Calculations with PBEsol in CP2K 2026.2 were used to find the biaxial strain in the (0001) plane giving Ba2N (R-3m) a strain normal to the plane of -0.4 %, within 0.1 %. No runs were possible between or beyond the listed settings, which were -2.4, -1.2, +1.2 and +2.4 %.

A first run at +2.4 % gave -0.8 %.

The value so far was too low. Since a crystal that is stretched in a plane usually gets thinner across it, the next run used +1.2 %, which gave -0.4 %. The value lay within the tolerance, which ended the search.